## A worked search: formation energy across crystals of space group I-4

Here we search among crystals. There are 10 crystals of space group I-4 to choose from. We want a formation energy of -0.3845 eV/atom (within 0.0400 eV/atom). Each calculation uses the unnamed code with r2SCAN and covers one candidate.

We already know the mean atomic mass for every candidate. Here it is:

| candidate | mean atomic mass (u) |
|---|---|
| AgPbBO4 | 56 |
| In2AgAuS4 | 83 |
| AlGaAg2Te4 | 103 |
| MgCdSn2P4 | 62 |
| CaCdSn2P4 | 64 |
| ZrHfNbVO8 | 45 |
| Mg2SiGeN4 | 26 |
| AlAg2BS4 | 48 |
| Mg2VGaP4 | 37 |
| BeCdSn2P4 | 60 |

In earlier results for crystals of space group I-4, mean atomic mass and formation energy mostly rise together. So we pick candidates by their mean atomic mass.

1. The first candidate is Mg2SiGeN4. Its formation energy comes out at -1.0189 eV/atom.
2. To bring the value up, the next candidate has a higher mean atomic mass: ZrHfNbVO8 (45 u). The result is -3.2454 eV/atom.
3. The value for ZrHfNbVO8 went the wrong way. A rule of thumb is only a tendency. Clearly the mean atomic mass is not the whole story. We keep searching. With the result below the target, the search moved to AlGaAg2Te4, whose mean atomic mass is higher at 103 u, and obtained -0.3894 eV/atom.

We have found the crystal we were looking for. The search is over.